This section describes how I searched 11 crystals that contain phosphorus for a minimum direct gap of 1.2 eV (within 0.1 eV), computing the minimum direct gap for each candidate in turn with PBEsol+D3(BJ) in Quantum ESPRESSO 7.5.

Each candidate's mean nearest-neighbour distance was already available from earlier calculations. I list them here.

\begin{tabular}{lr}
\hline
candidate & mean nearest-neighbour distance (Å) \\
\hline
BPO4 (I-4) & 1.48 \\
B3As2P (Imm2) & 1.98 \\
AlInAsP (Pmm2) & 2.43 \\
GaAlP2 (P3m1) & 2.34 \\
Al4As3P (Pmm2) & 2.40 \\
InP (zinc blende) & 2.52 \\
AlP (zinc blende) & 2.35 \\
P3N5 (Imm2) & 1.66 \\
GaP (zinc blende) & 2.34 \\
BP (wurtzite) & 1.94 \\
AlInP2 (P3m1) & 2.39 \\
\hline
\end{tabular}

I picked the next candidate using a trend seen in earlier results for crystals that contain phosphorus, where those with a larger mean nearest-neighbour distance mostly have a smaller minimum direct gap. The first candidate is BP, whose minimum direct gap comes out as 2.7 eV. To bring the result down, I turned to GaAlP2, which has a larger mean nearest-neighbour distance of 2.34 Å. Its result is 1.7 eV. Because this is too high, I picked AlInAsP next, with a larger mean nearest-neighbour distance (2.43 Å). The calculation yields 1.2 eV. The search therefore ends here, with this crystal as the one sought.